This section determines the thickness of a film with (001) faces for which Fe (bcc) attains a mean nearest-neighbour distance of 2.440 Å, to within 0.001 Å, using PBE calculations in the unnamed plane-wave code. Runs can be carried out only at 5.7, 9.9, 14.2 and 18.4 Å, so the answer has to be found among these settings.

The initial run is made at 9.9 Å and gives 2.442 Å. The result so far is too high, but with only one point the direction of change is not yet known. A second run at 14.2 Å gives 2.447 Å.

The change was in the wrong direction. Reversing it, a calculation at 5.7 Å gives 2.440 Å. The result of 2.440 Å at 5.7 Å is within the tolerance, and 5.7 Å is taken as the answer. In all, three runs were needed.

The runs discussed so far are summarised in the table below, which keeps the order in which they were performed.

| thickness (Å) | mean nearest-neighbour distance (Å) |
|---|---|
| 9.9 | 2.442 |
| 14.2 | 2.447 |
| 5.7 | 2.440 |